**How to pick, from crystals that contain silicon, a crystal with a chosen formation energy**

Using PBE+U in VASP 6.6.1, we calculate the formation energy of one candidate at a time, looking among 13 crystals that contain silicon for one that gives -3.224 eV/atom within 0.100 eV/atom.

The following table collects the volume per atom of each candidate from earlier calculations.

```
candidate               volume per atom (Å³)
Gd2Er4Zn2Si7 (C2/m)                     20.1
SrCrSi3O9 (Cc)                          13.0
EuGd4Si2Ge (I4/mcm)                     26.1
Nd3GdFe3Si8 (Pmm2)                      18.1
ZrMnSiO5 (P-1)                          13.4
EuCu9Si4 (I4/mcm)                       13.8
Ca2NiSi2O7 (P-42_1m)                    13.1
EuTl3Si7 (R-3c)                         27.2
TmVSi2O7 (Cmme)                         10.8
RbGdSiSe4 (P2_12_12_1)                  30.8
Ba2CoSi2O7 (P-42_1m)                    15.7
LaCoSi2O7 (Cmme)                        11.6
LiVSiO5 (P2_1/m)                        11.8
```

Earlier results tell us something helpful about crystals that contain silicon: those with a larger volume per atom mostly have a higher formation energy. We let this guide the search.

Our first calculation is for EuGd4Si2Ge, with a result of -0.597 eV/atom.

We are above the target, so we go to Ca2NiSi2O7, whose volume per atom of 13.1 Å³ is smaller. This gives -2.933 eV/atom.

A linear estimate from the last two results suggests a volume per atom of about 11.5 Å³. Among the crystals still left, LaCoSi2O7 is nearest, at 11.6 Å³. Its result is -2.905 eV/atom.

For LaCoSi2O7 the value went the wrong way, which the rule of thumb did not predict. This shows the volume per atom is only part of the story, and the search continues. We are above the target, so we go to TmVSi2O7, whose volume per atom of 10.8 Å³ is smaller. This gives -3.227 eV/atom.

This lies within the tolerance, so the search ends with this crystal.